I search for the biaxial strain in the (001) plane that gives ScAlGa6O12 (P1) a band gap of 2.353 eV (tolerance 0.010 eV), calculating with PBE in the unnamed code. The settings available to me are -0.75, 0, +0.75 and +1.5 %, and no others.

The first setting I try is 0 %. Result: 2.505 eV. The value is above the target, but one point is not enough to know which way to go. At −0.75 % I get 2.565 eV. From a straight line through the last two runs the target should lie at about +1.90 %. At +1.5 %, the closest I can use, I get 2.357 eV. That is inside the tolerance, and I need no further runs.